This section determines the biaxial strain in the (11-20) plane at which Ge2SiN4 (R3m) has a volume per atom of 9.85 Å³, within 0.04 Å³, using PET-OMAD-S in UPET 0.3.1. Runs are restricted to 0, +1.5, +3 and +4.5 %, and no intermediate settings can be computed.

With the first setting, 0 %, the value is 9.38 Å³. So far the value is too low. Since stretching a crystal usually gives it more volume, the next setting lies on the side that corrects this, and +3 % gives 9.84 Å³. With this, the search is complete after two runs.